## Screening crystals with the rock-salt structure for a target elastic constant C44

Which of 10 crystals with the rock-salt structure has an elastic constant C44 of 45.48 GPa, within 4.00 GPa? The elastic constant C44 is calculated with PBE in SIESTA, one candidate at a time. The mean nearest-neighbour distance of the candidates, from earlier calculations, is as follows.

| candidate | mean nearest-neighbour distance (Å) |
|---|---|
| BaTe | 3.5313 |
| MoC | 2.1871 |
| PbS | 3.0202 |
| YP | 2.8346 |
| LiH | 2.0137 |
| CsF | 3.0325 |
| LaAs | 3.1047 |
| GeSe | 2.8688 |
| ScSb | 2.9480 |
| GaN | 2.1454 |

Among crystals with the rock-salt structure, a larger mean nearest-neighbour distance mostly goes with a lower elastic constant C44, according to earlier results. We use this to choose the next candidate. For the first candidate, MoC, the calculation gives 118.81 GPa. This is too high, so the next candidate should have a larger mean nearest-neighbour distance: YP, with 2.8346 Å. It gives 47.79 GPa. This crystal meets the target of 45.48 GPa within the tolerance, so it is the one we wanted.